I looked for the biaxial strain in the (0001) plane at which FeRuBi2O6 (R3) has a volume per atom of 12.137 Å³, allowing 0.006 Å³ either way, and used PBEsol in VASP for every run. Runs can be done at 0, +1, +2 and +3 % and at no other setting.

The first run, at 0 %, gave 12.109 Å³. The value so far is too low. Since stretching a crystal usually gives it more volume, I moved to +1 %, which gave 12.139 Å³. Since this lies within the tolerance, no further runs were needed. The search took two runs in total. Between the runs, an interpolation puts the exact value of 12.137 Å³ at about +0.93 %.